**Picking out a crystal of wanted elastic constant C11 from crystals of space group P-3m1**

We search 8 crystals of space group P-3m1 for one with an elastic constant C11 of 378 GPa, within 10 GPa, computing candidates one by one with SevenNet-0 in SevenNet 0.13.0. For each candidate, the mean nearest-neighbour distance from earlier calculations is as follows.

| candidate | mean nearest-neighbour distance (Å) |
|---|---|
| CoRh | 2.51 |
| Ce2ZrS6 | 2.73 |
| Ti2NbN3 | 2.15 |
| Hf3Mo3C2N4 | 2.25 |
| Co2IrSi6 | 2.31 |
| Cu2Pt3 | 2.54 |
| Fe8Ni3Cu | 2.52 |
| Sn3TeSe2 | 3.06 |

Earlier results for crystals of space group P-3m1 show that those with a larger mean nearest-neighbour distance mostly have a lower elastic constant C11. This guides the choice of candidates. We start with Cu2Pt3, which gives 186 GPa. Too low. Moving to a smaller mean nearest-neighbour distance, we try Ti2NbN3 (2.15 Å) and get 409 GPa. The linear estimate from the last two results is a mean nearest-neighbour distance of about 2.20 Å. Hf3Mo3C2N4, with 2.25 Å, is nearest among those left and gives 321 GPa. After three runs, no untried candidate has a mean nearest-neighbour distance between 2.15 Å and 2.25 Å, which is the range where the results and the search rule place the wanted crystal. Closest was Ti2NbN3, with 409 GPa.